At what biaxial strain in the (0001) plane does the effective hole mass of GaIn3Se3S (P3m1) come to 0.24 mₑ? A result within 0.01 mₑ is accepted, and each run is made with PBE+D3(BJ) in GPAW. Only a limited set of settings is available for the calculations, namely -2.4, -1.6, -0.8 and 0 %.

A starting value of 0.15 mₑ is obtained at 0 %.

The first run was made at the extreme setting, and the value obtained is too low. Only settings on one side remain, so −1.6 % is taken next. It gives 0.22 mₑ.

A straight-line estimate from the last two runs gives approximately −2.06 %. The nearest possible setting, −2.4 %, is taken, and a value of 0.25 mₑ results.

This is within the tolerance, and the search is ended.